To find the share of P replaced by As at which BeSiP2 (R3m) has a lattice parameter c of 18.26 Å (within 0.05 Å), I ran PBEsol calculations in VASP 6.6.1. Calculations can only be done at 0, 25, 75 and 100 %.

I started at 75 %, which gives 18.12 Å. The value is below the target. With a single point the direction is unknown, so I tried 25 % next, which gives 17.71 Å. The straight line through the two most recent points crosses the target at about 92 %. Running at 100 %, the nearest option, gives 18.36 Å. There is no setting between 75 % and 100 %, and the target of 18.26 Å sits between their results without either being within the tolerance. The closest is 100 %, giving 18.36 Å. A linear estimate for the target is about 90 %.

For reference, this is the full list of runs, in the sequence they were carried out:

| share replaced (%) | c (Å) |
|---|---|
| 75 | 18.12 |
| 25 | 17.71 |
| 100 | 18.36 |